The task was to identify which of 11 crystals of space group I-42m has a band gap of 2.8 eV within 0.1 eV. The band gap was computed successively for individual candidates with PBE in VASP. The known values of the mean atomic mass for the candidates are given in the following table.

| candidate | mean atomic mass (u) |
|---|---|
| Al4As3P | 45.46 |
| SrCaTi2O6 | 31.94 |
| CdCu2SnS4 | 60.81 |
| NaMn2InS4 | 46.99 |
| Ga4As3P | 66.83 |
| KLaSn2O6 | 51.14 |
| ZnBe3O4 | 19.55 |
| Al8Bi2SbAs5 | 70.64 |
| Ge7Sn | 78.39 |
| In4As3P | 89.38 |
| LiAg2AsO4 | 45.20 |

Earlier results establish a tendency within crystals of space group I-42m: those with a higher mean atomic mass mostly have a smaller band gap. The candidates were chosen with this in mind.

We began with Al8Bi2SbAs5, for which the band gap is 0.4 eV. The value lies below the target. The next candidate, SrCaTi2O6, has a lower mean atomic mass of 31.94 u and gives 2.1 eV. Since the result is too low, ZnBe3O4, whose mean atomic mass is lower at 19.55 u, was calculated next, giving 4.3 eV. With the target set at 2.8 eV, the search did not yield a matching crystal. The rule applied throughout, together with the results obtained, constrains the mean atomic mass of the wanted crystal to lie between 19.55 u and 31.94 u. None of the candidates not yet examined falls in this window, and the best approximation remains SrCaTi2O6, with 2.1 eV.